The goal is a crystal with a band gap of 1.54 eV, within 0.06 eV, from a pool of 10 crystals that contain gallium. Calculations with revTPSS, run in VASP, check the candidates one by one.

The following table lists the mean nearest-neighbour distance of the candidates, known from earlier calculations.

```
candidate	structure	mean nearest-neighbour distance (Å)
Al2Ga2InAs5	Cm	2.4729
GaIn3S6	R3	2.5069
Ga2SbP	P3m1	2.4430
GaNi	CsCl type	2.4812
Al3GaB2Sb6	P31m	2.4438
Li4Mg8GaAg3	Pm-3m	2.8563
GaP	zinc blende	2.3625
Ga3AlAs4	P-43m	2.4563
Ga2SbAs	P-4m2	2.5298
GaN	zinc blende	1.9553
```

Within crystals that contain gallium, earlier results link a larger mean nearest-neighbour distance to a smaller band gap in most cases. That link steers the choice.

The first candidate is Li4Mg8GaAg3, with a band gap of 0.00 eV. Since the result is too low, the search turns to GaP, whose mean nearest-neighbour distance is smaller at 2.3625 Å. Its result is 1.56 eV. That is close enough to the target to end the search, after two runs, with this crystal.